For ScRu (CsCl type), the share of Sc replaced by Ti is sought at which the density equals 8.49 g/cm³ within a tolerance of 0.06 g/cm³. The calculations are done with PBEsol in Quantum ESPRESSO 7.5. Runs are possible at 0, 25, 50, 75 and 100 %, and at no intermediate or other setting.

The first run, at 50 %, gives 8.22 g/cm³. The value is too low, and with only one run the direction is undetermined. The second run, at 0 %, gives 7.65 g/cm³.

A linear estimate from the last two results places the target at about 74 %. The closest setting available, 75 %, gives 8.48 g/cm³. This is within the tolerance, and the search ends here.

All of the runs discussed above appear in the following table, in chronological order.

```
share replaced (%)  density (g/cm³)
50                             8.22
0                              7.65
75                             8.48
```